## Finding the biaxial strain in the (0001) plane that gives NbWS4 (P-6m2) a target in-plane stress

For NbWS4 (P-6m2), the biaxial strain in the (0001) plane giving an in-plane stress of -3.08 GPa within 0.30 GPa is sought through LDA calculations in SIESTA. We considered exclusively the values -1, -0.5, +0.5 and +1 %.

Starting from -0.5 %, the result is -1.45 GPa. At this stage the result is too high. It is known that more stretching needs more tensile stress. The search therefore moves to -1 %, which yields -2.93 GPa. Since this matches the target of -3.08 GPa within the tolerance, no further runs are needed.